Among 8 crystals that contain gallium, one with a band gap of 1.06 eV (tolerance 0.08 eV) is sought. The band gap is calculated candidate by candidate using PBEsol+D3 in SIESTA 5.4.2. Before these calculations, the structures had been relaxed using r2SCAN.

The mean atomic mass of each candidate is already known and is listed below.

```
candidate,structure,mean atomic mass (u)
Ga3InN4,R3m,48
Ga2AsP,Pmn2_1,61
Al2Ga3InN6,R3,38
Ga8GeSnO16,P-1,39
MgGaInO4,R3m,39
GaIn2N3,P3m1,57
AlGa2In3P6,Pm,58
GaIn2Sb3,P3m1,111
```

Candidates are picked using a trend seen in earlier results for crystals that contain gallium, where a higher mean atomic mass mostly goes with a smaller band gap.

1. The first candidate is AlGa2In3P6, with a band gap of 1.15 eV.
2. The value is above the target. The next candidate has a higher mean atomic mass: Ga2AsP, at 61 u, which gives 1.08 eV.

This is the crystal being sought, so the search ends here.